We searched for the biaxial strain in the (110) plane that brings the minimum optical phonon frequency of NbAs (I4_1md) to 151.3 cm⁻¹ within 0.4 cm⁻¹, calculating each setting with PBEsol in Quantum ESPRESSO. Calculations are available only at -2, -1, 0, +1 and +2 %, so the answer is limited to these settings.

A first calculation at -2 % yields 152.2 cm⁻¹. With the first run at an extreme setting giving too high a value, there was only one way to go, and -1 % was run next, giving 151.3 cm⁻¹. The target, 151.3 cm⁻¹, is thus reached within the tolerance after two runs, and the search ends.